Among 12 films that contain indium, we search for one with an ionisation energy of 5.085 eV within 0.050 eV, calculating each candidate separately with r2SCAN in VASP 6.6.1. Structural relaxation was not part of these runs: it had been done before with PBEsol.

Earlier calculations give the following values of band gap for the candidates.

```
candidate           crystal structure                     film  band gap (eV)
AlIn2P3(11-20)                   P3m1                    8.1 Å          1.687
In2O3(0001)                      R-3c                    4.9 Å          1.717
In2PN(11-20)                      R3m                    3.8 Å          1.782
AlInAsP(11-20)                    R3m                    4.1 Å          2.168
InBSbN(11-20)                    P3m1                    3.6 Å          1.003
Sc2InN3(001)                        –  10 Å, Sc at the surface          0.960
GaIn4Sb5(100)                    Imm2                    9.1 Å          0.904
Ga2In2SbAs3(11-20)                R3m                    8.5 Å          1.258
In3SbPN(11-20)                   P3m1                    6.1 Å          0.288
Al3In2AsP4(11-20)                 R3m                    8.0 Å          1.661
Al2GaIn3As3P3(010)                 Cm                    6.1 Å          0.708
GaIn4As5(11-20)                   R3m                    6.4 Å          0.616
```

To guide the choice, we use a trend from earlier results for films that contain indium: those with a larger band gap mostly have a higher ionisation energy.

We begin with AlInAsP(11-20) and obtain 5.779 eV. To bring the value down, Al3In2AsP4(11-20) is calculated (band gap 1.661 eV, smaller): 5.763 eV. To bring the result down, the search picks a crystal with a smaller band gap: Sc2InN3(001) (0.960 eV). It gives 3.815 eV. By a straight line through the two latest results, the target lies near a band gap of 1.417 eV. Trying Ga2In2SbAs3(11-20) (1.258 eV) gives 5.070 eV. This is the crystal we were looking for, so the search ends.